There are 11 crystals that contain magnesium to choose from. We want one whose effective electron mass is 1.048 mₑ, within 0.010 mₑ, and we calculate one candidate at a time with PBEsol in VASP 6.6.1. Earlier calculations give the minimum direct gap of each candidate. The table below lists these values.

```
candidate   structure  minimum direct gap (eV)
MgZnCd2S4          Cm                      1.6
MgCd4Se5        I-4m2                      0.8
MgZrO3           Pnma                      4.0
MgZnS2            R3m                      2.4
Mg4Cd3O7         Imm2                      1.2
Mg2CdO3          C2/m                      2.3
MgO          P4_2/mnm                      3.4
Mg3CdTe3Se       Pmm2                      1.6
SrCaMg4Bi4       P2/m                      0.5
Mg5Te3Se2          Cm                      2.1
CsMgBi         P4/nmm                      0.6
```

Earlier results for crystals that contain magnesium show that those with a larger minimum direct gap mostly have a larger effective electron mass. We use this to guide the choice. We begin with CsMgBi. Its effective electron mass comes out as 0.082 mₑ. We are below the target, so the next crystal should have a larger minimum direct gap. MgZrO3 fits, with 4.0 eV, and gives 1.047 mₑ. The result lies within the tolerance, so we have found the crystal we wanted after two runs.